At which pressure does the density of NbW2Mo (Pm) reach 14.18 g/cm³, within 0.02 g/cm³? I answer this question with PBE calculations in GPAW. For this question, I am limited to 0, 2, 4 and 6 GPa.

At 0 GPa the calculation gives 14.08 g/cm³. My result is too low at this point. Since pressure raises the density, the next setting should be 4 GPa. It gives 14.29 g/cm³. A linear estimate based on the last two runs gives about 1.9 GPa. Since 2 GPa is the nearest setting available, I run it and find 14.19 g/cm³. With this I have reached 14.18 g/cm³ within the tolerance, after three runs in all.